The density of states near the Fermi level of MnAl2FeSn2 (P-4m2) depends on the biaxial strain in the (001) plane. We seek the setting that gives 0.66 states/eV per atom, within 0.01 states/eV per atom, using calculations with PBEsol in GPAW. Runs may be carried out at -3.6, -2.4, -1.2 and 0 %, and at no other settings.

We begin at −1.2 %, which yields 0.69 states/eV per atom. Because the value is too high and its dependence on the setting is not yet known, a second run follows at 0 %. It gives 0.74 states/eV per atom. A linear estimate from the last two results places the target near −1.9 %. We therefore run at −2.4 %, the nearest setting available, and obtain 0.66 states/eV per atom. This lies within the tolerance of the target, and the search ends here after three runs.